### Setting biaxial strain in the (001) plane so that Zn2TeS (P-4m2) has the wanted mean nearest-neighbour distance

The aim is to find the biaxial strain in the (001) plane at which Zn2TeS (P-4m2) has a mean nearest-neighbour distance of 2.4157 Å, to within 0.0020 Å. The runs use PBEsol in Quantum ESPRESSO 7.5. The settings available for the runs are -3, -2, -1 and 0 %, and no others.

Run one is at 0 %. It gives 2.4265 Å. Our value is too high, and stretching a crystal usually moves its atoms apart. The search therefore moves to −1 %, where we get 2.4187 Å. The step helped but was too small. A run further along, at −2 %, gives 2.4109 Å. Between the neighbouring settings −2 % and −1 % lies the target of 2.4157 Å, and neither result is within the tolerance. The nearest is −1 %, at 2.4187 Å. Linear interpolation between the two results places the target at roughly −1.4 %.

The table below lists all runs described above, in the order in which they were made.

| strain (%) | mean nearest-neighbour distance (Å) |
|---|---|
| 0 | 2.4265 |
| −1 | 2.4187 |
| −2 | 2.4109 |